The aim here is to find the pressure at which AlAu2 (I4/mmm) has a lattice parameter c of 8.588 Å to within 0.007 Å. We address this with PBEsol in VASP. Runs are available at 0, 4, 8, 12 and 16 GPa and at no other settings.

The first run, at 0 GPa, gives 8.724 Å. The value so far is too high. Since pressure usually shortens the lattice parameters, the next run moved to 4 GPa, which gave 8.684 Å.

A straight line through the last two runs reaches the target at about 13.6 GPa. The nearest available setting is 12 GPa, which gives 8.613 Å. From a straight line through the last pair of results, the target should be reached near 14.8 GPa. The nearest setting available to us is 16 GPa, and it yields 8.585 Å. The result falls within the tolerance, so this setting is the one we keep.

For reference, every run discussed so far is collected below in the order it was made.

```
pressure (GPa)	c (Å)
0	8.724
4	8.684
12	8.613
16	8.585
```